## Screening crystals that contain germanium for a target minimum direct gap

Among 12 crystals that contain germanium, a crystal with a minimum direct gap of 1.56 eV, within 0.10 eV, is sought. The candidates are calculated individually with PBE in VASP.

The mean nearest-neighbour distance of each candidate is known from earlier calculations and is listed below.

```
candidate,mean nearest-neighbour distance (Å)
Si5GeN8 (R-3m),1.83
Si2Ge3Sn (Cc),2.46
ZrSiGe2O8 (C2),1.72
SiGe2PbS5 (Cm),2.37
SiGe (Pmna),2.40
Mg2GeSnN4 (Pc),1.98
HfGe3O8 (Cmmm),1.93
Si5Ge6Sn (Pm),2.43
ZrSi2GeO8 (I-4),1.73
Zr2HfGeO8 (Cm),2.00
ZrGeO4 (P-4m2),1.96
Mg2SiGeO6 (Cc),1.76
```

For crystals that contain germanium, previous results indicate that the minimum direct gap is mostly smaller where the mean nearest-neighbour distance is larger. The choice of candidates is guided accordingly. For the first candidate, ZrGeO4, the minimum direct gap comes out as 0.98 eV. The last value being too low, Si5GeN8 follows, with a smaller mean nearest-neighbour distance of 1.83 Å. It returns 2.39 eV. On a linear estimate from the last two results, a mean nearest-neighbour distance of roughly 1.91 Å is required. The nearest remaining candidate is HfGe3O8, at 1.93 Å, which yields 1.58 eV. This candidate satisfies the target within the tolerance, which completes the search after three runs.